We seek the biaxial strain in the (0001) plane at which Ti (hcp) has a volume per atom of 17.6 Å³ (tolerance 0.1 Å³). The volume per atom is calculated with r2SCAN, using the unnamed plane-wave code. Only -1.5, 0, +1.5 and +3 % may be used as settings for the runs.

Run 1 at -1.5 %: 17.0 Å³. The value so far is too low. Since stretching a crystal usually gives it more volume, the next setting to try is +1.5 %, which gives 17.6 Å³. That is close enough to the target, so we stop here.